Which number of layers gives LiHO (P4/nmm) a minimum direct gap of 3.873 eV, to within 0.004 eV? This is determined by calculations with PBEsol+D3(BJ) in VASP 6.6.1. Runs are possible at 1, 2, 3 and 4 layers only.

At 4 layers, the result is 3.864 eV. The value from the first run, taken at a range limit, is under the target. The search continues on the one open side with 2 layers, which gives 3.907 eV. Next is 3 layers, between 2 layers and 4 layers, whose results enclose the target. It gives 3.873 eV. That meets the target of 3.873 eV. Search complete.